Which of the crystals of three elements reaches a target effective electron mass

This brief searches 12 crystals of three elements for one whose effective electron mass is 0.280 mₑ, to within 0.050 mₑ. Each candidate is calculated in turn with HSE06, using the unnamed code. For each candidate, the band gap is already available from earlier calculations.

| candidate | band gap (eV) |
|---|---|
| LuTaO4 (Cmc2_1) | 5.182 |
| ScInS2 (P6_3/mmc) | 0.937 |
| AlGaS5 (I-4) | 2.845 |
| GaAgO2 (R-3m) | 2.026 |
| ScGaO3 (R-3c) | 5.670 |
| LuGaO3 (R-3c) | 5.597 |
| Pb2TeSe (P4/mmm) | 0.529 |
| GaCuTe2 (I-42d) | 1.324 |
| ZnGeP2 (P-4m2) | 0.920 |
| CuBiO2 (R-3m) | 1.700 |
| YGaO3 (R-3c) | 5.933 |
| InAuS2 (I-42d) | 0.382 |

Within crystals of three elements, those with a larger band gap have mostly shown a larger effective electron mass in earlier results, and this guides the search.

The search begins with CuBiO2. Its effective electron mass is 0.429 mₑ. The result lies above the target. The next candidate therefore has a smaller band gap: ScInS2, at 0.937 eV, which gives 0.402 mₑ. Too high. A smaller band gap should help, so InAuS2 (0.382 eV) comes next and yields 0.066 mₑ. A linear estimate from the last two results places the target near a band gap of 0.735 eV. The closest remaining candidate is ZnGeP2 (0.920 eV), which yields 0.176 mₑ. The search ends here without a match. From the results so far and the rule that guided the search, the wanted crystal should have a band gap between 0.920 eV and 0.937 eV, but none of the untried candidates falls in that range. The closest result came from ZnGeP2, at 0.176 mₑ.